Among 11 crystals of space group Pc, we look for one whose minimum direct gap comes to 2.563 eV, allowing 0.100 eV either way. We calculate the minimum direct gap with HSE06@PBE in GPAW 26.7.0, one crystal at a time. These calculations did not relax the structures themselves. The structures had already been relaxed with PBEsol. The table below lists the mean atomic mass of each candidate, which is already known:

| candidate | mean atomic mass (u) |
|---|---|
| Cs2ZnCdO3 | 70 |
| Mg2SiGeN4 | 26 |
| HfGeO4 | 53 |
| BaHg2Si2S7 | 68 |
| Pt2GeCO2 | 84 |
| TaAlO4 | 45 |
| AlGaAg2O4 | 47 |
| Mg2GeSnN4 | 37 |
| Li2AlGaO4 | 22 |
| Na2BeSiO4 | 18 |
| HfWN2O2 | 70 |

Earlier calculations on crystals of space group Pc show a trend that guides our choice: crystals of this kind with a higher mean atomic mass mostly have a smaller minimum direct gap.

First we take Mg2GeSnN4, for which the minimum direct gap is 3.001 eV.

Since the value exceeds the target, the next candidate should have a higher mean atomic mass. The calculation for TaAlO4, whose mean atomic mass is 45 u, gives 5.284 eV.

The result for TaAlO4 moved away from the target, against the rule of thumb. So the mean atomic mass is not all that matters here. We continue the search. To bring the value down, a crystal with a higher mean atomic mass is needed. Pt2GeCO2, with a mean atomic mass of 84 u, gives 1.323 eV.

Since the value is too low, a crystal with a lower mean atomic mass is chosen next. This is BaHg2Si2S7, with 68 u, and it gives 2.923 eV.

The result is above the target. Moving to a higher mean atomic mass leads to Cs2ZnCdO3, whose mean atomic mass is 70 u. The calculation gives 2.603 eV.

The calculation for Cs2ZnCdO3 gives 2.603 eV, which is close enough to 2.563 eV. We are done after five runs.